A search among crystals of space group Cmc2_1 for a chosen minimum optical phonon frequency

I sought, among 12 crystals of space group Cmc2_1, a crystal with a minimum optical phonon frequency of 76.6 cm⁻¹ within 3.0 cm⁻¹. The minimum optical phonon frequency was computed with PBEsol in the unnamed code, one candidate at a time. The following table summarises the mean nearest-neighbour distance of each candidate, taken from calculations carried out earlier.

```
candidate  mean nearest-neighbour distance (Å)
Zn2GaNO2                                1.9188
VZn2N3                                  1.8605
Ti2N2O                                  1.8412
Al3As2P                                 2.3975
Sr2ZnAsP                                2.6996
In3As2P                                 2.5759
InB2N3                                  1.6664
MgCd2S3                                 2.4710
CdHg2SeS2                               2.5480
Ag2GeTe3                                2.6414
MgCd2Te3                                2.7949
Al3P2N                                  2.0665
```

For crystals of space group Cmc2_1, previous results indicate that the minimum optical phonon frequency is mostly lower when the mean nearest-neighbour distance is larger. This tells me which candidate to take next.

1. A first calculation, for VZn2N3, gives 107.5 cm⁻¹.
2. The result is above the target. Moving to a larger mean nearest-neighbour distance, I took Al3P2N, at 2.0665 Å, which gives 117.0 cm⁻¹.
3. Contrary to expectation, Al3P2N moves the result away from the target. The mean nearest-neighbour distance is thus only a partial guide, but I keep to the search. As the value is too high, I went on to MgCd2S3, whose mean nearest-neighbour distance of 2.4710 Å is larger. The calculation gives 39.6 cm⁻¹.
4. A straight line through the last two results puts the target at a mean nearest-neighbour distance of about 2.2776 Å. Of the remaining candidates, Al3As2P comes nearest, at 2.3975 Å, and it gives 74.2 cm⁻¹.

This is the crystal I was looking for, so the search ends here, after four runs.